Finding the biaxial strain in the (0001) plane that gives LaAlO3 (R-3c) a chosen strain normal to the plane

At which biaxial strain in the (0001) plane does the strain normal to the plane of LaAlO3 (R-3c) reach 0.38 %, to within 0.09 %? We answer this with PBE calculations in SIESTA. Only the settings -2, -1, +1 and +2 % are available for runs.

The search begins with a run at +2 %, which gives -0.83 %.
Because a crystal that is stretched in a plane usually gets thinner across it, a value that is too low calls for +1 % next. This run gives -0.43 %.
A straight line through the two latest results hits the target at about -1.0 %. The closest setting is -1 %, with a result of 0.44 %.
The result lies within the tolerance, and the search is done after three runs.

For reference, here are all the runs in the order they were carried out.

\begin{tabular}{lr}
\hline
strain (\%) & normal strain (\%) \\
\hline
2 & -0.83 \\
1 & -0.43 \\
-1 & 0.44 \\
\hline
\end{tabular}